To find the strain along [001] under uniaxial stress at which TaNb3O8 (Cmmm) has a uniaxial stress of 1.9 GPa, within 0.2 GPa, a series of r2SCAN calculations was run in the unnamed code. Runs can be performed at -1, -0.5, +0.5 and +1 %, and at no settings in between.

The first run, at -1 %, gives -1.8 GPa.

At this point the result is too low. It is known that more stretching needs more tensile stress. This points the search toward +0.5 %, where the value is 0.9 GPa.

According to a straight line through the previous two runs, the target lies at about +1.06 %. At +1 %, the setting closest to this, the calculation gives 1.8 GPa.

The result lies within the tolerance, and the search is complete after three runs.